### Screening crystals that contain hafnium by band gap

Goal: a band gap of 4.418 eV, to within 0.200 eV. The candidates are 13 crystals that contain hafnium. LDA calculations in Quantum ESPRESSO are run for one at a time. Structure relaxation was done separately, with r2SCAN.

The table lists the known mean atomic mass of each candidate:

<table>
<tr><th>candidate</th><th>mean atomic mass (u)</th></tr>
<tr><td>ZrHfB2 (P4/mmm)</td><td>72.83</td></tr>
<tr><td>HfNb2CN2 (P3m1)</td><td>67.39</td></tr>
<tr><td>Zr3Hf3AlSn (R3)</td><td>119.35</td></tr>
<tr><td>ZrHfPb2O6 (Fm-3m)</td><td>78.01</td></tr>
<tr><td>HfSiGeSnO8 (Cmmm)</td><td>43.83</td></tr>
<tr><td>Hf2TiNiSi4 (Pm)</td><td>71.98</td></tr>
<tr><td>Hf5SN5O (Cm)</td><td>84.21</td></tr>
<tr><td>ZrHf3O8 (Amm2)</td><td>62.89</td></tr>
<tr><td>HfSi2GeO8 (P3)</td><td>36.27</td></tr>
<tr><td>Hf3TiO8 (Amm2)</td><td>59.28</td></tr>
<tr><td>BaHfAl2O6 (P4/mmm)</td><td>46.58</td></tr>
<tr><td>BaSrHfVO6 (F-43m)</td><td>55.04</td></tr>
<tr><td>HfSiGeSnO8 (Cmm2)</td><td>43.83</td></tr>
</table>

We can use a trend here. Earlier results for crystals that contain hafnium show that the band gap is mostly smaller where the mean atomic mass is higher. This points to the next candidate.

For BaSrHfVO6, the first candidate, the calculation gives 0.000 eV. This falls short. A lower mean atomic mass should help, so HfSi2GeO8 is tried. Its mean atomic mass is 36.27 u, its result 4.479 eV. It meets the tolerance. This crystal is the answer, found after two runs.